# A search among films that contain antimony for a given ionisation energy

Calculations with PBEsol in the unnamed plane-wave code, one candidate at a time, are to find which of 9 films that contain antimony has an ionisation energy of 4.60 eV within 0.03 eV. For each candidate the band gap is known from earlier calculations and appears in the following table.

| candidate | crystal structure | film | band gap (eV) |
|---|---|---|---|
| Ga5Sb3As2(100) | Imm2 | 4.2 Å | 1.103 |
| AlGaIn2Sb4(11-20) | P3m1 | 4.5 Å | 1.367 |
| GaInSb2(11-20) | R3m | 11.2 Å | 0.483 |
| Al4SbAsP2(11-20) | R3m | 10.0 Å | 0.338 |
| Al2Ga3InSb6(010) | Cm | 13.1 Å | 0.532 |
| Ga2BSbAs2(11-20) | P3m1 | 7.8 Å | 0.624 |
| SrBiSbO6(11-20) | P312 | 5.4 Å | 1.349 |
| Al3Ga2SbAs4(11-20) | R3m | 4.1 Å | 1.601 |
| AlGa4SbAs4(010) | Cm | 4.1 Å | 1.474 |

Since earlier results for films that contain antimony mostly pair a larger band gap with a higher ionisation energy, the search is steered accordingly.

The calculation for SrBiSbO6(11-20), taken first, yields 6.59 eV.

Since the result lies above the target, the next candidate should have a smaller band gap. The choice is GaInSb2(11-20) (0.483 eV), giving 4.54 eV.

A straight line through the two latest results suggests a band gap near 0.508 eV. The remaining crystal closest to it is Al2Ga3InSb6(010) (0.532 eV), with a result of 4.62 eV.

The crystal sought is thus found, its value meeting the target of 4.60 eV within the tolerance.